# Finding a crystal with the wanted volume per atom among crystals that contain boron

The target was a volume per atom of 6.8 Å³, within 0.4 Å³, and the candidates were 12 crystals that contain boron. I calculated them one at a time with PBE in VASP. For every candidate the mean atomic mass was already available, as listed below.

```
candidate,mean atomic mass (u)
Sc2BP3 (P4/mmm),32.27
Al4B3P (P6/mmm),21.42
B3Br (R-3),28.08
ZrB (P6_3/mmc),51.02
Al5BP6 (P3m1),27.63
GaB2As3 (P3m1),52.68
ScB2Sb3 (P4mm),71.98
LiBC3 (P4mm),10.76
SiB4 (P3m1),14.27
Mg3B (P4/mmm),20.93
B5Bi3 (Im-3m),85.12
CrB3S2 (P6_3/mmc),24.76
```

For crystals that contain boron, a higher mean atomic mass had mostly gone with a larger volume per atom in earlier results. I chose candidates with that in mind.

The search began with B5Bi3, for which I got 16.7 Å³. Too high, so I moved to a lower mean atomic mass and tried Sc2BP3, whose mean atomic mass is 32.27 u. The result was 15.1 Å³. Since the value was too high, I went for LiBC3, with a lower mean atomic mass of 10.76 u. It came out at 7.0 Å³. With this crystal inside the tolerance, the search was complete after three runs.